Searching crystals that contain aluminium for a given shear modulus

Our goal is to find, among 14 crystals that contain aluminium, a crystal with a shear modulus of 40.52 GPa, to within 3.00 GPa. The shear modulus is calculated with PET-OMAD-S in UPET, one candidate at a time.

Earlier calculations give us the mean nearest-neighbour distance of every candidate, as listed here:

```
candidate     structure  mean nearest-neighbour distance (Å)
KLaAl2As2            Pm                               2.7423
AlGa2SbP2          P3m1                               2.3968
VAl3             I4/mmm                               2.6399
Y2ScAl8InN12         Cm                               1.9375
Al5InP6            P31m                               2.3791
Al2Cu            I4/mcm                               2.5096
GaAl3As4          Pm-3m                               2.6289
AlGa3Bi2As2        Cmm2                               2.5532
Al3BAs4           P-43m                               2.2610
YAlInN3              Cm                               2.0232
Al3GaPN3           P3m1                               1.9632
AlGa2In3As6        C222                               2.5134
LiAlPI              R3m                               2.4093
AlB3N4               Cm                               1.5972
```

To choose the next candidate, we lean on earlier results for crystals that contain aluminium, which show that those with a larger mean nearest-neighbour distance mostly have a lower shear modulus.

First up is Al3GaPN3, with a shear modulus of 72.28 GPa. Too high. Al3BAs4, whose mean nearest-neighbour distance is 2.2610 Å, is larger in mean nearest-neighbour distance and gives 42.41 GPa. That settles it: this is the crystal we were looking for, found after two runs.